### Debye temperature screening of crystals of space group R-3 against a target value

This section searches 10 crystals of space group R-3 for one with a Debye temperature of 133 K within 20 K. Each candidate's Debye temperature is calculated in turn with PET-MAD-S 1.6, using UPET.

The volume per atom of each candidate is known from earlier calculations and is listed below.

```
candidate   volume per atom (Å³)
NbGaBr6                   31.477
Al6Ru                     14.573
Al6Ag                     16.041
Li6MoO6                    9.681
TiZnI6                    33.804
Li2MoGeSe6                20.222
ZrCu2WO6                  11.202
WSO6                       9.919
HfZnF6                    14.351
GaInF6                    12.865
```

Earlier results for crystals of space group R-3 show that those with a larger volume per atom mostly have a lower Debye temperature, and this guides the choice of candidates.

The search starts with Li2MoGeSe6, which gives 235 K. Since the result is above the target, NbGaBr6 is chosen next for its larger volume per atom of 31.477 Å³. Its result is 126 K. The result is within tolerance of the target, which identifies this as the crystal sought.